Among 11 aluminium vacancies, I looked for a defect formation energy of 4.35 eV to within 0.30 eV, calculating one candidate at a time with MACE-MPA-0 in MACE.

The table below lists the outward shift of the neighbours for every candidate, taken from earlier calculations.

```
candidate	crystal structure	defect	mean outward shift of neighbours (Å)
Ti2AlN3	C2/m	Al vacancy, cell of 35 atoms	0.141
Ga3AlN4	Amm2	Al vacancy, cell of 31 atoms	0.265
Al2Pt	antifluorite	Al vacancy, cell of 23 atoms	0.031
Zn2Al3InO8	Cm	Al vacancy (site 3 of 3), cell of 27 atoms	0.182
GaAlN2	Cm	Al vacancy (site 1 of 2), −3.6% biaxial strain in the (100) plane, cell of 31 atoms	0.148
Al2Ni	P-3m1	Al vacancy, cell of 26 atoms	-0.005
Sr2Al2GaGe	Pmm2	Al vacancy (next to 2 Ga and 1 Ge), cell of 23 atoms	-0.032
Al2GaP3	Cm	Al vacancy (site 4 of 4), cell of 23 atoms	0.305
Ti3Al8Mo	Imm2	Al vacancy (site 6 of 8), cell of 23 atoms	-0.008
AlCo	C2/m	Al vacancy, cell of 35 atoms	-0.032
Al4FeHgS8	F-43m	Al vacancy, cell of 27 atoms	0.042
```

Earlier results for aluminium vacancies show that those with a larger outward shift of the neighbours mostly have a higher defect formation energy, and I used this to guide my choice.

The search opens with the Al vacancy in Al2Ni, whose defect formation energy turns out to be 0.90 eV.

The value is too low, so the next candidate has a larger outward shift of the neighbours: the Al vacancy in GaAlN2, at 0.148 Å, giving 8.61 eV.

The linear estimate from the last two results is an outward shift of the neighbours of about 0.063 Å. The Al vacancy in Al4FeHgS8, with 0.042 Å, is nearest among those left and gives 4.40 eV.

The result for the Al vacancy in Al4FeHgS8 is 4.40 eV, close enough to 4.35 eV, after three runs in total.